The aim here is to find at which biaxial strain in the (001) plane the density of MgCdGe2P4 (I-4) comes to 3.770 g/cm³, within 0.007 g/cm³. I answer this with PBEsol calculations in Quantum ESPRESSO. Calculations can be carried out only at the following settings: -2.4, -1.2, 0, +1.2 and +2.4 %.

The initial calculation at -1.2 % resulted in 3.864 g/cm³. It is known that stretching a crystal usually lowers its density. As my value so far was too high, I moved to +1.2 %, where the calculation gave 3.798 g/cm³.

A linear estimate from the last two runs places the target near +2.2 %. I therefore ran at +2.4 %, the closest setting available, and obtained 3.772 g/cm³. This lies within the tolerance around the target of 3.770 g/cm³, so I ended the search after three runs.